Finding a crystal with a chosen maximum atomic spin moment among crystals that contain samarium

Among 12 crystals that contain samarium, one is sought whose maximum atomic spin moment is 5.592 μB within 0.040 μB. Calculations with PBEsol in the unnamed plane-wave code are run on one candidate after another.

From earlier calculations, we already know the mean nearest-neighbour distance of every candidate. The table lists them.

| candidate | structure | mean nearest-neighbour distance (Å) |
|---|---|---|
| SmGa3Pt | I-4m2 | 2.64 |
| Sm2AgAuSb4 | P-4m2 | 3.00 |
| SmCoPF | P4/nmm | 2.32 |
| SmCdPd | P-62m | 2.89 |
| SmCoBiF | P4/nmm | 2.53 |
| SmYO2F2 | R3m | 2.31 |
| Sm2NbVO8 | I-4 | 1.89 |
| SmY | NiAs type | 3.57 |
| SmMn2Si2 | I4/mmm | 2.48 |
| PaBa2SmO6 | Fm-3m | 2.36 |
| SmCoSbF | P4/nmm | 2.48 |
| Li2NdSm | Heusler | 3.31 |

In earlier results for crystals that contain samarium, the maximum atomic spin moment was mostly larger where the mean nearest-neighbour distance was larger. This helps decide which candidate to try.

The search opens with SmCoBiF, whose maximum atomic spin moment is 5.520 μB. The result is too low. We move to SmGa3Pt, whose mean nearest-neighbour distance is larger at 2.64 Å, and get 5.574 μB. That fits the target of 5.592 μB. The crystal is found after two runs.